For Ni3Pt (Cu3Au type), the biaxial strain in the (111) plane required to bring the density to 13.04 g/cm³, within 0.02 g/cm³, was established by a series of MEAM calculations with LAMMPS. The available settings are restricted to -1, 0, +1 and +2 %.

The first calculation, performed at 0 %, yielded 12.89 g/cm³. The value obtained so far was too low. Since stretching a crystal usually lowers its density, the search moved to -1 %, which gave 13.05 g/cm³. The condition is fulfilled at -1 %, where 13.05 g/cm³ was found. In total, two runs were required.